The question is at which pressure the band gap of LiC (Immm) reaches 4.014 eV, within 0.020 eV. Calculations with TASK in GPAW answer it. All structures were first relaxed with r2SCAN and then used for these calculations. Calculations are available only at 0, 2, 4 and 8 GPa, so the answer must be chosen from these settings.

The search begins at 0 GPa with a value of 4.201 eV. A value above the target at the extreme first setting leaves only the settings on one side. Of these, 4 GPa comes next and yields 4.015 eV. This meets the target of 4.014 eV within the tolerance, and no further runs are needed.